We're searching for the biaxial strain in the (001) plane that gives YCd4PO4 (P4/mmm) a mean nearest-neighbour distance of 2.341 Å, plus or minus 0.002 Å, by running PBE in the unnamed plane-wave code at several settings. We can only run the calculation at a fixed set of settings, namely 0, +0.8, +1.6 and +2.4 %.

Starting at +0.8 %, the result is 2.336 Å.

That's under the target, and a single run doesn't show the direction. So we try 0 %, and that gives 2.344 Å. The search stops with no setting found. The two neighbours 0 % and +0.8 % bracket the target, 2.341 Å, but both results are outside the tolerance. We report 0 % as the closest, at 2.344 Å, and note that a straight line between the two results reaches the target at about +0.30 %.